**Screening tin-doped crystals for a desired maximum gap near the Fermi level**

The aim is to identify which of 10 tin-doped crystals has a maximum gap near the Fermi level of 3.63 eV, to within 0.10 eV. The maximum gap near the Fermi level is calculated with HISS in the unnamed code, one candidate at a time.

Earlier calculations provide the distance to the site's neighbours for every candidate. These values are collected below.

```
candidate,crystal structure,defect,mean distance to neighbours (Å)
YAlO3,Pnma,"Sn-doped, cell of 40 atoms",2.135
SrAgBiSe3,P2_1/m,"Sn-doped, cell of 24 atoms",2.883
ZnS,P6_3mc,"Sn-doped, cell of 32 atoms",2.682
Pb3O4,Pbam,"Sn-doped, cell of 28 atoms",2.085
CdAg2GeTe4,I-42m,"Sn-doped, cell of 32 atoms",2.745
Sc2Se3,R-3,"Sn-doped, cell of 40 atoms",2.797
ZnGeAs2,I-42d,"Sn-doped, cell of 32 atoms",2.566
SiGe9,I-4,"Sn-doped, cell of 40 atoms",2.574
BeAg2SiS4,I-4,"Sn-doped, cell of 40 atoms",2.375
TiFe4Si3,P4/mmm,"Sn-doped, cell of 32 atoms",2.440
```

In selecting candidates, use is made of the observation, based on earlier results for tin-doped crystals, that a larger distance to the site's neighbours is mostly associated with a smaller maximum gap near the Fermi level.

Starting with Sn-doped Sc2Se3, the calculated maximum gap near the Fermi level is 0.97 eV. The result is below the target, which points to a crystal with a smaller distance to the site's neighbours. For Sn-doped BeAg2SiS4, with a distance to the site's neighbours of 2.375 Å, the value obtained is 3.61 eV. The result matches the target of 3.63 eV within the tolerance, so this crystal is identified as the one sought.